Among 14 crystals with the cubic perovskite structure, the aim was to find one with a maximum zone-centre phonon frequency without LO shift of 606.3 cm⁻¹ within 10.0 cm⁻¹. The maximum zone-centre phonon frequency without LO shift was calculated for one candidate at a time with LDA in VASP 6.6.1.

Earlier calculations had given the bulk modulus of every candidate. These values are collected in the following table.

```
candidate  bulk modulus (GPa)
BaZrO3                    175
TiSnO3                    205
PbTiO3                    205
BaTiO3                    195
CaTiO3                    205
SiPbO3                    236
BaSnO3                    166
TiBiO3                    207
PbZrO3                    182
KZnF3                      97
SrGeS3                     73
NaMoS3                     97
SrTiO3                    201
YAlO3                     231
```

Candidates were selected using the trend found earlier for crystals with the cubic perovskite structure: a higher bulk modulus mostly came with a higher maximum zone-centre phonon frequency without LO shift.

For BaTiO3, the first crystal calculated, the result was 476.7 cm⁻¹.

As the last result was too low, the search moved to a higher bulk modulus and took YAlO3 (231 GPa), giving 825.9 cm⁻¹.

A straight line through the last two results placed the target at a bulk modulus of about 208 GPa. Of the remaining candidates, TiBiO3 came closest (207 GPa) and gave 577.1 cm⁻¹.

The search ended without a match. From the results obtained and the rule that guided the search, the bulk modulus of the wanted crystal was expected to lie between 207 GPa and 231 GPa, but none of the untried candidates fell in that range. The closest result was that of TiBiO3, at 577.1 cm⁻¹.